# Finding the strain along [0001] under uniaxial stress that gives La2Lu2Y2O9 (P3m1) a chosen uniaxial stress

For La2Lu2Y2O9 (P3m1), a uniaxial stress of -2.652 GPa is targeted, with a tolerance of 0.300 GPa. The strain along [0001] under uniaxial stress is varied, and each setting is calculated with PBE in the unnamed plane-wave code. The calculations are available only at the following settings: -2.4, -1.2, +1.2 and +2.4 %.

The first run, at -1.2 %, gives -1.324 GPa.

It is known that more stretching needs more tensile stress. With the current value too high, this fixes the side on which the next setting lies. The run at -2.4 % gave -2.621 GPa.

This result lies within the tolerance, so the search ends here.